**MgO (R-3m): finding the biaxial strain in the (0001) plane that gives a chosen density**

The task is to find the biaxial strain in the (0001) plane that gives MgO (R-3m) a density of 3.50 g/cm³, to within 0.01 g/cm³. The density is calculated with PBEsol in VASP 6.6.1. Runs are possible at 0, +0.5, +1 and +1.5 % and at no other setting.

The first run, at 0 %, gives 3.56 g/cm³. At this stage the value is too high. Because stretching a crystal usually lowers its density, the search moves to +0.5 %. The result is 3.53 g/cm³. A straight line through the last two runs reaches the target at about +1.00 %. The nearest available setting is +1 %, and it gives 3.50 g/cm³. The tolerance is satisfied. The search therefore ends.